Screening crystals of two elements by minimum direct gap

Which of 10 crystals of two elements reaches a minimum direct gap of 5.38 eV, within 0.20 eV? We answer this with PBEsol+D3(BJ) in GPAW 26.7.0, calculating one candidate at a time.

The table below shows the volume per atom of each candidate, as found in earlier calculations.

\begin{tabular}{lrr}
\hline
candidate & structure & volume per atom (Å³) \\
\hline
SiO2 & rutile & 7.9 \\
Al2S3 & R3 & 20.1 \\
CdSe & wurtzite & 27.2 \\
MgH2 & rutile & 9.6 \\
Al2O3 & R3m & 9.1 \\
ZnO & zinc blende & 11.6 \\
BeO & P4\_2/mnm & 7.2 \\
AlAs & zinc blende & 22.4 \\
ZnO & P4\_2/mnm & 12.1 \\
Ga2O3 & R-3c & 9.9 \\
\hline
\end{tabular}

Earlier results for crystals of two elements show that those with a larger volume per atom mostly have a smaller minimum direct gap. This guides the choice among the candidates. We start with MgH2, whose minimum direct gap comes out as 4.51 eV. That is too low, so the next candidate has a smaller volume per atom: BeO, at 7.2 Å³. It gives 7.09 eV. From a straight line through the last two points, the target lies at a volume per atom near 8.8 Å³. The nearest remaining crystal, Al2O3 at 9.1 Å³, returns 4.09 eV. A straight line through the last two results puts the target at a volume per atom of about 8.3 Å³. Among the remaining candidates, SiO2 comes nearest (7.9 Å³), and it gives 5.36 eV. The result falls within the tolerance of the target, so this crystal is the one sought, found after four runs.